The question is which of 11 crystals that contain germanium reaches a mean nearest-neighbour distance of 2.590 Å, give or take 0.030 Å. Each candidate gets its own PBEsol calculation in GPAW. The table below gives the mean atomic mass for all candidates, known in advance.

```
candidate          mean atomic mass (u)
Si4GeSn (Imm2)                    50.61
GeO2 (P3_221)                     34.88
YCrGe2 (Cmcm)                     71.54
Ge2Sb2Te3S2 (Cm)                  92.86
Si5GeC2 (Cm)                      29.63
Ge6SnC (Cm)                       70.81
MgNi4Ge (P-6m2)                   55.28
TaSi3Ge4 (P-43m)                  69.47
Ti2W2Si3Ge (Pmm2)                 77.54
Ge7C (C2/m)                       65.05
Ge5Sn2Se7 (C2/m)                  82.38
```

Earlier results for crystals that contain germanium show that those with a higher mean atomic mass mostly have a larger mean nearest-neighbour distance. We can use that to guide the choice.

Our first calculation is for Ge7C, and it gives 2.180 Å. Too low. Next is Ge2Sb2Te3S2, whose mean atomic mass is higher at 92.86 u, and it gives 2.642 Å. Fitting a straight line through the last two results, we'd want a mean atomic mass of roughly 89.73 u. Ge5Sn2Se7 comes closest among the rest at 82.38 u. It gives 2.751 Å. So Ge5Sn2Se7 took us further from the target, even though mean atomic mass said otherwise. Mean atomic mass is only a rough guide, and the search continues. Since the result is above the target, we pick YCrGe2 with its lower mean atomic mass of 71.54 u. That gives 2.545 Å. This is too low. A crystal with a higher mean atomic mass is next. This is Ti2W2Si3Ge, with a mean atomic mass of 77.54 u. It gives 2.605 Å. So the search stops here: this crystal is the one, found after five runs.